Using VASP 6.6.1 and RPBE, we search for the strain along [100] under uniaxial stress at which Sn2IF3 (Cmcm) reaches a band gap of 2.31 eV within 0.01 eV. Structural relaxation was not part of these runs: it had been done before with PBEsol. Calculations are available only at the following settings: -0.5, 0, +0.5 and +1 %.

To start, we try 0 %, which gives 2.34 eV.

The value is too high, but one result does not show the direction. A second run at +1 % gives 2.40 eV.

Next, a straight line through the two latest points suggests about -0.50 %. The nearest available choice, -0.5 %, yields 2.31 eV.

With this result inside the tolerance, the search ends after three runs.